This page tracks a search for the biaxial strain in the (010) plane that brings the maximum atomic spin moment of Ti2NbCo8W (Pmm2) to 0.31 μB within 0.01 μB, with each run done in GPAW at the PBEsol level. The calculations can only be carried out at -1, 0, +1 and +2 %, so the answer has to come from among these settings.

At 0 %, the first calculation yields 0.35 μB.
This is too high, and a single run does not tell us which way to go, so a second run is made at +2 %. It gives 0.60 μB.
Since the last step took us further from the target, the next run is at -1 %, on the opposite side, and gives 0.31 μB.
The result is within the tolerance, which completes the search after three runs.